The aim is a maximum zone-centre phonon frequency without LO shift of 367.98 cm⁻¹ (within 7.00 cm⁻¹) among 11 crystals of four elements. Stillinger-Weber calculations in LAMMPS 22 Jul 2025 treat one candidate at a time.

As a starting point, the table below gives the volume per atom of each candidate from earlier calculations.

```
candidate    structure  volume per atom (Å³)
Zn2CdHgS4         P3m1                22.237
Zn3CdSeS3           Pm                21.854
Zn2CdHg3Te6       P3m1                31.812
Zn3Hg2Se3S2        R3m                23.669
Zn4TeSe2S          I-4                23.543
ZnCdHgSe3         Imm2                26.080
Zn4Hg4Se3S5         Cm                23.528
Zn2Cd2TeSe3       Pmm2                26.560
Cd6TeSeS4           R3                26.695
Zn2Cd2Se3S          Pm                24.426
ZnHg7Te5Se3        R3m                30.849
```

Guided by earlier results for crystals of four elements, in which a larger volume per atom mostly accompanies a lower maximum zone-centre phonon frequency without LO shift, the search picks candidates accordingly.

We begin with Zn2CdHg3Te6, obtaining 263.25 cm⁻¹.

Next is Cd6TeSeS4, whose volume per atom of 26.695 Å³ is smaller. Its result is 364.50 cm⁻¹.

This identifies the crystal sought, which concludes the search.